For Fe (bcc), the share of Fe replaced by Co is varied until the density lies within 0.030 g/cm³ of 8.075 g/cm³. The density at each setting is calculated with MEAM in LAMMPS 22 Jul 2025. Runs are available only at 0, 25, 50, 75 and 100 %.

At 0 %, the starting point, the result is 7.898 g/cm³. With the first run at an end of the range and its result too low, the remaining candidates lie on one side. 25 % is run next and gives 8.084 g/cm³. The result matches the target of 8.075 g/cm³ within the tolerance, so the search stops after two runs. By interpolation between runs, a value of exactly 8.075 g/cm³ corresponds to about 23.8 %.